Which of the 11 films that contain magnesium reaches a surface energy of 1.01 J/m², within 0.04 J/m²? The candidates are calculated in turn with SevenNet-0, using SevenNet. The table below lists the mean nearest-neighbour distance of every candidate, taken from earlier calculations.

<table>
<tr><th>candidate</th><th>crystal structure</th><th>film</th><th>mean nearest-neighbour distance (Å)</th></tr>
<tr><td>MgAl(10-10)</td><td>R-3m</td><td>10.5 Å</td><td>2.8417</td></tr>
<tr><td>Mg3Zn2CdO6(10-10)</td><td>P31m</td><td>10.0 Å</td><td>1.9674</td></tr>
<tr><td>MgGeN2(11-20)</td><td>P3m1</td><td>6.4 Å</td><td>1.8622</td></tr>
<tr><td>MgHgTeSe(11-20)</td><td>R3m</td><td>11.1 Å</td><td>2.6873</td></tr>
<tr><td>MgZnO2(11-20)</td><td>P3m1</td><td>4.9 Å</td><td>1.9254</td></tr>
<tr><td>MgSiO3(0001)</td><td>R-3</td><td>13.7 Å</td><td>1.8246</td></tr>
<tr><td>MgCdTeS(11-20)</td><td>P3m1</td><td>4.3 Å</td><td>2.5031</td></tr>
<tr><td>MgZnF4(100)</td><td>Cmmm</td><td>10.1 Å</td><td>2.0020</td></tr>
<tr><td>BaMg2(10-10)</td><td>P6_3/mmc</td><td>5.7 Å</td><td>3.2753</td></tr>
<tr><td>MgF2(001)</td><td>rutile</td><td>10.8 Å</td><td>1.9508</td></tr>
<tr><td>MgSnPbSe3(11-20)</td><td>P3m1</td><td>8.3 Å</td><td>2.7136</td></tr>
</table>

For films that contain magnesium, earlier results indicate that a larger mean nearest-neighbour distance mostly goes with a lower surface energy, and the choice of candidates is guided by this.

The first candidate is MgAl(10-10), and its surface energy comes out as 0.54 J/m².

This is too low, so a crystal with a smaller mean nearest-neighbour distance is chosen next: MgCdTeS(11-20), with a mean nearest-neighbour distance of 2.5031 Å. It gives 0.20 J/m².

For MgCdTeS(11-20), the value moved away from the target, contrary to the rule of thumb. Evidently the mean nearest-neighbour distance does not decide the outcome alone, and the search goes on. Since the value lies below the target, MgSiO3(0001) follows, with its smaller mean nearest-neighbour distance of 1.8246 Å. It yields 0.98 J/m².

MgSiO3(0001) meets the target with 0.98 J/m².